This section describes a search: at which biaxial strain in the (001) plane does the density of Si4Ge5Pb (I-4m2) come to 4.935 g/cm³, within 0.009 g/cm³? The calculations were done with PET-OMAD-S, using UPET 0.3.1. For this question the available settings are -2, -1, 0, +1 and +2 %. Intermediate values cannot be run.

At -1 %, the first calculation gives 4.977 g/cm³. The result so far is too high, and stretching a crystal usually lowers its density. On that basis the search continues with +1 %, which returns 4.884 g/cm³. The last two points, joined by a straight line, suggest about -0.1 %. We take the nearest available setting, 0 %, which gives 4.929 g/cm³. The result lies within the tolerance, which completes the search after three runs.